Calculations with SevenNet-0+D3(BJ) in SevenNet determine at which strain along [100] under uniaxial stress the volume per atom of YSc2AlN4 (I-4m2) reaches 11.624 Å³ within 0.007 Å³. The accessible settings are limited to -0.75, 0, +0.75 and +1.5 %.

A first run at 0 % gives 11.576 Å³. +0.75 % is chosen next because the value is too low and stretching a crystal usually gives it more volume. It gives 11.621 Å³. The result matches the target of 11.624 Å³ within tolerance, and no further runs are needed.